At what strain along [1-100] under uniaxial stress does the transverse strain of AlN (wurtzite) reach 0.8 %, within 0.1 %? Calculations with PBEsol in VASP 6.6.1 answer this. Runs are possible only at -3, -1.5, +1.5 and +3 %.

The first run, at +3 %, gives -0.8 %. Current value: too low. Because a crystal that is stretched in one direction usually shrinks across it, we move to +1.5 %. Result: -0.4 %. Assuming a straight line through the last two runs, the target falls at about -3.0 %. The nearest setting, -3 %, gives 0.8 %. The target is 0.8 %, and this result lies within the tolerance. We stop here.